**Search over strain along [100] under uniaxial stress for a target transverse strain of ZrTi3O8 (Pm)**

This search looks for the strain along [100] under uniaxial stress that gives ZrTi3O8 (Pm) a transverse strain of 0.31 % ± 0.03 %. The runs are made with PET-OMat-S in UPET 0.3.1. Results can be obtained at -2, -1, +1 and +2 % only.

The first run, at −1 %, gives 0.24 %.
So far the value is too low. It is known that a crystal that is stretched in one direction usually shrinks across it. This points to −2 % as the next setting. The result is 0.32 %.
This meets the target of 0.31 %. The search took two runs.